Runs with PBEsol in VASP 6.6.1 determine the pressure at which SrZrFe2O6 (P4/mmm) has a lattice parameter c of 7.3083 Å, within 0.0100 Å. Only the settings 0, 4, 8, 12 and 16 GPa are available for this search.

The initial setting is 0 GPa, and the result is 7.4706 Å. The value so far is too high. Since pressure usually shortens the lattice parameters, the search moves to 8 GPa, which gives 7.3503 Å. A linear estimate from the last two runs puts the target near 10.8 GPa. The run at 12 GPa, the closest setting available, gives 7.3126 Å. The value falls within the tolerance of the target, which ends the search.

The table that follows collects the runs described above in chronological order.

```
pressure (GPa)   c (Å)
0               7.4706
8               7.3503
12              7.3126
```